Using LDA in GPAW, we calculate the effective electron mass of 10 crystals that contain lead one at a time until one reaches 0.28 mₑ, within 0.02 mₑ.

For each candidate, the table below lists the minimum direct gap obtained in earlier calculations.

```
candidate          structure  minimum direct gap (eV)
MgPbSe2                  R3m                    1.500
CsPbCl3     cubic perovskite                    1.439
CsPbBr2F              P4/mmm                    1.398
TaPb2BiO6               I4/m                    1.701
CdPbTe2                 P3m1                    1.290
CsPb2Br5              I4/mcm                    3.073
BaZr2PbO6               Cmmm                    3.338
BaZr2PbO6                 Cm                    3.773
PbZrO3                  P4mm                    2.546
Ti2SnPb3O9                Cm                    2.476
```

The choice of candidates is guided by earlier results for crystals that contain lead, in which a larger minimum direct gap usually came with a larger effective electron mass.

1. Starting with BaZr2PbO6 (Cmmm), we obtain an effective electron mass of 0.57 mₑ.
2. Since the value is too high, we move to a crystal with a smaller minimum direct gap, namely Ti2SnPb3O9 at 2.476 eV. Its result is 1.15 mₑ.
3. For Ti2SnPb3O9, the value moved the wrong way despite its minimum direct gap, which shows that other factors play a part. The search goes on. As the value is too high, the next candidate should have a smaller minimum direct gap. For CdPbTe2, with 1.290 eV, the calculation gives 0.29 mₑ.

This crystal is therefore the one being looked for, and the search stops.